**Identifying a crystal with a specified electron affinity among films with (11-20) faces that contain tellurium**

The task is to identify, among 10 films with (11-20) faces that contain tellurium, one with an electron affinity of 3.86 eV within 0.04 eV. Calculations with SCAN in VASP are carried out for one candidate at a time. The geometries were not relaxed in the present calculations. They had been relaxed earlier with r2SCAN. The table below records the band gap of the candidates, taken from earlier calculations.

| candidate | crystal structure | film | band gap (eV) |
|---|---|---|---|
| Cd2HgTeS2(11-20) | P3m1 | 6.4 Å | 1.5 |
| MgCdTe2(11-20) | R3m | 11.4 Å | 2.1 |
| CdTe(11-20) | wurtzite | 11.5 Å | 1.7 |
| ZnHgTeSe(11-20) | P3m1 | 8.6 Å | 1.3 |
| MgZn2Te3(11-20) | P3m1 | 8.7 Å | 2.4 |
| CdPb4Te4S(11-20) | R3m | 8.8 Å | 1.2 |
| Hg3TeS2(11-20) | P3m1 | 8.8 Å | 0.8 |
| Cd2HgTe2Se(11-20) | P3m1 | 6.8 Å | 1.2 |
| Zn2TeS(11-20) | R3m | 4.0 Å | 3.0 |
| Cd2TeSe(11-20) | P3m1 | 8.9 Å | 1.8 |

Within films with (11-20) faces that contain tellurium, earlier results suggest that the electron affinity is mostly smaller where the band gap is larger. The candidates are chosen with this in mind. The first candidate is Cd2HgTe2Se(11-20), whose electron affinity comes out as 4.22 eV. Because the result is too high, a candidate with a larger band gap followed, namely CdTe(11-20) with 1.7 eV. The calculated value is 3.83 eV. This identifies the crystal sought, and no further candidates need to be examined.